### Tuning the lattice parameter a of ZnNiCu2 (P4/mmm) by pressure

At which pressure does the lattice parameter a of ZnNiCu2 (P4/mmm) reach 3.576 Å, within 0.004 Å? PBE calculations in VASP 6.6.1 answer this. You can run the calculation at 0, 4, 8 and 12 GPa, but at no other setting.

Starting point: 0 GPa, giving 3.607 Å. So far the result is too high, and pressure usually shortens the lattice parameters. The search therefore moves to 8 GPa and obtains 3.547 Å.

The linear estimate from the last two runs is about 4.1 GPa, so the next run is at 4 GPa, the closest available setting: 3.575 Å. That meets the target 3.576 Å within the tolerance. Search complete after three runs.